The biaxial strain in the (001) plane at which the minimum direct gap of TaNbO5 (Pmc2_1) equals 5.240 eV within 0.006 eV is sought. Calculations are carried out with GLLB-SC in GPAW. Relaxed structures from r2SCAN served as input for the calculations reported here. Runs are possible at the following settings only: -2.25, -1.5, -0.75 and 0 %.

Starting at 0 %, the first result is 5.117 eV. With the first run made at a limit of the range and its value too low, settings on only one side are left for consideration. -0.75 % is selected next. The result is 5.153 eV. From a linear estimate based on the last two results, the target is expected near -2.56 %. The closest setting that can be used is -2.25 %, where 5.238 eV is obtained. With this result inside the tolerance, the search is complete after three runs.